Which of the crystals of three elements has the wanted Young's modulus

Here is a search problem. Which of these 9 crystals of three elements has a Young's modulus of 102.1 GPa to within 2.0 GPa? We answer it with UPET at the PET-OMAD-S level, one candidate after another. The table below lists the mean nearest-neighbour distance of each candidate, known from earlier calculations.

```
candidate,structure,mean nearest-neighbour distance (Å)
InBiTe,P3m1,3.074
MgAgN,Pnma,2.226
Al5As2P3,I-4m2,2.398
Li3BiSe4,Cmmm,2.732
Si7Ge3Sn4,R3m,2.468
Al2NiCu,R3m,2.465
Sn4Sb3As,Pm-3m,3.001
In4As3P,P-43m,2.591
Cu8SbAs3,Amm2,2.471
```

Among crystals of three elements, a larger mean nearest-neighbour distance has mostly gone with a lower Young's modulus in earlier results, which tells us where to look.

Our first calculation is for In4As3P, and it gives a Young's modulus of 69.4 GPa.

This is too low, so a crystal with a smaller mean nearest-neighbour distance is chosen next: Al5As2P3, with a mean nearest-neighbour distance of 2.398 Å. It gives 102.0 GPa.

So this crystal is the one we were looking for.